# Search over strain along [11-20] under uniaxial stress for a target density in WMo3N4 (P-6m2)

For WMo3N4 (P-6m2), runs with HSE06 in the unnamed code search for the strain along [11-20] under uniaxial stress that brings the density to 11.020 g/cm³, within 0.010 g/cm³. Sampling is restricted to -1.6, -0.8, 0, +0.8 and +1.6 %, with nothing in between.

A first calculation at 0 % returns 11.042 g/cm³. Next is +1.6 %, chosen because stretching a crystal usually lowers its density and the value so far is too high. It gives 10.946 g/cm³. Between 0 % and +1.6 % the target is crossed. A run at +0.8 %, in between, gives 10.994 g/cm³. The search ends without a match. Results for 0 % and +0.8 %, which are neighbours among the available settings, lie on either side of 11.020 g/cm³, yet both fall outside the tolerance. The nearer one is 0 %, with 11.042 g/cm³. Linear interpolation puts the target at roughly +0.37 %.

For reference, every run from the steps above is collected here, in order.

| strain (%) | density (g/cm³) |
|---|---|
| 0 | 11.042 |
| 1.6 | 10.946 |
| 0.8 | 10.994 |